For WMo3N4 (P-6m2), the biaxial strain in the (0001) plane is sought at which the density equals 10.5 g/cm³ to within 0.1 g/cm³. The calculations use PBE in the unnamed plane-wave code. Runs can be carried out at the following settings only: -3, -1.5, 0, +1.5 and +3 %.

The initial run at 0 % gives a value of 10.8 g/cm³. The value obtained is too high. Physically, stretching a crystal usually lowers its density. The search accordingly proceeds to +3 %, with a result of 10.3 g/cm³. Drawing a straight line through the last two results places the target at about +1.8 %. The run is made at +1.5 %, the nearest setting, and gives 10.6 g/cm³. The target is reached at +1.5 %, where the value is 10.6 g/cm³.